**Among crystals of three elements, one crystal with the wanted effective hole mass**

Among 9 crystals of three elements, the search is for a crystal with an effective hole mass of 0.716 mₑ, allowing 0.020 mₑ. Each candidate's effective hole mass is computed in turn with TASK in GPAW. The geometries were not optimised in these calculations but taken from an earlier relaxation with HSE06.

The following table gives the band gap for every candidate, taken from earlier calculations.

```
candidate,band gap (eV)
Ba5TeSe4 (I4/m),3.276
NbBiO4 (P2/c),2.928
AlAgS2 (P3m1),3.127
YAgS2 (P-42_1m),2.243
GePb3Te4 (R3m),1.506
ScInS2 (R3m),0.936
BaSr3O4 (Pm-3m),3.967
ScCuSe2 (R-3m),1.663
Ca2HfO4 (I4/mmm),4.938
```

Earlier results for crystals of three elements show that those with a larger band gap mostly also have a larger effective hole mass, and this guides the choice among the candidates.

1. The first candidate is BaSr3O4, whose effective hole mass comes out as 0.937 mₑ.
2. Since the value is too high, the next candidate should have a smaller band gap. AlAgS2, with 3.127 eV, gives 0.760 mₑ.
3. A linear estimate from the last two results gives a band gap of about 2.918 eV. NbBiO4 is nearest among those left. Its band gap is 2.928 eV, and it gives 0.865 mₑ.
4. Contrary to expectation, NbBiO4 lies further from the target. The band gap alone does not decide the outcome, and the search goes on. With the value above the target, YAgS2 is chosen for its smaller band gap of 2.243 eV. Its result is 0.722 mₑ.

This crystal is therefore the one sought, and the search ends here.